The aim of this search is to find the pressure at which the density of KTaO3 (cubic perovskite) reaches 7.50 g/cm³, within 0.08 g/cm³. Each run is an r2SCAN calculation in the unnamed code. Runs are available only at the following settings: -2, -1, 0, 1.8, 4.2, 9, 18, 30, 45 and 60 GPa.

The first run, at 0 GPa, gives 7.01 g/cm³. So far the value is too low. It is known that pressure raises the density, and this points to 18 GPa as the next setting. The run there returns 7.54 g/cm³. This value matches 7.50 g/cm³ within the tolerance, which ends the search.